We look among 12 crystals that contain aluminium for an effective electron mass of 0.603 mₑ within 0.030 mₑ, calculating one candidate after another with r2SCAN in VASP 6.6.1. The table lists the band gap of every candidate, as known from earlier calculations.

```
candidate     structure  band gap (eV)
Y3Al4N7            C2/m           1.63
AlGaIn6S8          Amm2           0.97
Sc3AlInN5          Imm2           1.25
CaAlSbS             R3m           1.70
AlIn3As2P2         Cmm2           1.12
Al2GaInSb2P2         Cm           0.34
AlB3PN3              Cm           0.83
Al3GaSe6             Cm           1.38
Sc2Al2In3N7         R3m           2.15
AlIn2As3             Pm           0.76
AlB5N6               R3           5.77
Y3AlO6           Cmc2_1           5.09
```

Earlier results for crystals that contain aluminium show that those with a larger band gap mostly have a larger effective electron mass. This guides the choice. The first candidate is Al3GaSe6, with an effective electron mass of 0.161 mₑ. Too low. Next is Y3AlO6, whose band gap is larger (5.09 eV). Result: 0.610 mₑ. This crystal is therefore the answer, found after two runs.